Which of these 15 crystals that contain zinc has a maximum zone-centre phonon frequency without LO shift of 291.2 cm⁻¹, within 8.0 cm⁻¹? We find out by running Stillinger-Weber in LAMMPS 22 Jul 2025 on one candidate at a time. The mean atomic mass is known for each crystal, and we list it below:

| candidate | structure | mean atomic mass (u) |
|---|---|---|
| ZnCd4Te5 | R3m | 115.3 |
| ZnCd3Se4 | P2_1 | 89.8 |
| Zn4CdS5 | R3m | 53.4 |
| Zn5Cd3Se3S5 | Cm | 66.3 |
| ZnCd4Te5 | Cm | 115.3 |
| ZnCdHgTe3 | P3m1 | 126.9 |
| ZnCd2HgS4 | P-4m2 | 77.4 |
| Zn2HgSeS2 | Imm2 | 79.1 |
| ZnCdHg4Se6 | Cm | 121.2 |
| Zn3HgTe2SeS | Cm | 95.4 |
| Zn5TeS4 | I-4m2 | 58.3 |
| Zn3Hg3Te5S | P3m1 | 122.3 |
| Zn4Hg4Se3S5 | Cm | 91.3 |
| Zn4SeS3 | Pmm2 | 54.6 |
| Zn6Se5S | Cm | 68.3 |

Earlier results for crystals that contain zinc show that those with a higher mean atomic mass mostly have a lower maximum zone-centre phonon frequency without LO shift. We use that to pick which candidate to try.

We start with ZnCd3Se4, and its maximum zone-centre phonon frequency without LO shift comes out at 310.1 cm⁻¹.

That lands too high. We choose Zn3HgTe2SeS, which has a higher mean atomic mass of 95.4 u, and get 403.5 cm⁻¹.

The result for Zn3HgTe2SeS moves away from the target, against the rule of thumb, so mean atomic mass is not all that matters. We keep searching. Since we're above the target, we try ZnCdHgTe3, with its higher mean atomic mass of 126.9 u. It gives 263.6 cm⁻¹.

If we draw a straight line through the last two points, the target sits near a mean atomic mass of 120.7 u. The closest remaining candidate is ZnCdHg4Se6, at 121.2 u, and it gives 293.3 cm⁻¹.

Here we find it: this is the crystal we are after.